At which strain along the line at right angles to a shortest lattice vector under uniaxial stress does the mean nearest-neighbour distance of InSe (single layer) come to 2.6718 Å, to within 0.0007 Å? This is answered here by PBE calculations using ABINIT. Calculations are available only at the settings -1.6, -0.8, 0, +0.8 and +1.6 %.

At 0 %, a value of 2.6832 Å is obtained. A value that is too high has been obtained up to this point. Given that stretching a crystal usually moves its atoms apart, the next run is made at -1.6 %. The result is 2.6715 Å.

The target of 2.6718 Å is thus reached within the tolerance, and the search ends here. Interpolating between the runs, a value of exactly 2.6718 Å is expected at about -1.559 %.